## Which of the crystals of space group Amm2 has the maximum zone-centre phonon frequency without LO shift we are after

Among 13 crystals of space group Amm2, I looked for one with a maximum zone-centre phonon frequency without LO shift of 279.49 cm⁻¹, within 20.00 cm⁻¹, calculating one at a time with PET-OMat-S in UPET 0.3.1. The table below collects the mean nearest-neighbour distance of the candidates from earlier calculations.

```json
[
  {"candidate": "ZrCoSi4", "mean nearest-neighbour distance (Å)": 2.47},
  {"candidate": "TaMnB2", "mean nearest-neighbour distance (Å)": 2.05},
  {"candidate": "ScNbSi2", "mean nearest-neighbour distance (Å)": 2.66},
  {"candidate": "PbZrO3", "mean nearest-neighbour distance (Å)": 2.11},
  {"candidate": "CuAuPt4Sn2", "mean nearest-neighbour distance (Å)": 2.78},
  {"candidate": "Ba3Mg2Hf3As10", "mean nearest-neighbour distance (Å)": 2.70},
  {"candidate": "NbVTe5", "mean nearest-neighbour distance (Å)": 2.68},
  {"candidate": "TaNb4N5", "mean nearest-neighbour distance (Å)": 2.24},
  {"candidate": "MnFeNi9Pt", "mean nearest-neighbour distance (Å)": 2.49},
  {"candidate": "La2PdSi6", "mean nearest-neighbour distance (Å)": 2.54},
  {"candidate": "ZrMnNi2", "mean nearest-neighbour distance (Å)": 2.50},
  {"candidate": "Fe3Pt2Re3", "mean nearest-neighbour distance (Å)": 2.57},
  {"candidate": "IrWO5", "mean nearest-neighbour distance (Å)": 1.92}
]
```

The guide here was a trend from earlier results for crystals of space group Amm2, in which a larger mean nearest-neighbour distance mostly comes with a lower maximum zone-centre phonon frequency without LO shift. I started with ZrMnNi2, which gave 254.57 cm⁻¹. Too low, so I picked ZrCoSi4, whose mean nearest-neighbour distance of 2.47 Å is smaller. Its result was 421.71 cm⁻¹. That is too high, so the next candidate needed a larger mean nearest-neighbour distance: MnFeNi9Pt, with 2.49 Å. It gave 273.67 cm⁻¹. That matches the target of 279.49 cm⁻¹, so the search among the crystals ended here after three runs.